Calculations with PBEsol in Quantum ESPRESSO 7.5 search 8 crystals that contain aluminium for a maximum zone-centre phonon frequency without LO shift of 765.45 cm⁻¹, within 20.00 cm⁻¹, one candidate at a time.

Previous calculations fix the volume per atom of every candidate. The table below gathers these results.

| candidate | structure | volume per atom (Å³) |
|---|---|---|
| Sc3AlInN5 | I4mm | 10.98 |
| Al2GaN3 | Immm | 8.66 |
| Al3Ag | Cu3Au type | 16.39 |
| Al3Sb2As | P3m1 | 26.97 |
| Al3BP2N2 | P-4m2 | 12.85 |
| AlGaO3 | R3c | 9.07 |
| AlGaSbAs | R3m | 25.65 |
| CdAl2O4 | spinel | 10.56 |

Among crystals that contain aluminium, a larger volume per atom mostly goes with a lower maximum zone-centre phonon frequency without LO shift, as earlier results show. The search uses this to pick candidates. First in line is Al3Sb2As, with a calculated maximum zone-centre phonon frequency without LO shift of 353.94 cm⁻¹. That is too low, so the next candidate has a smaller volume per atom: Sc3AlInN5, at 10.98 Å³. It gives 761.93 cm⁻¹. This matches the target of 765.45 cm⁻¹, and the search stops after two runs.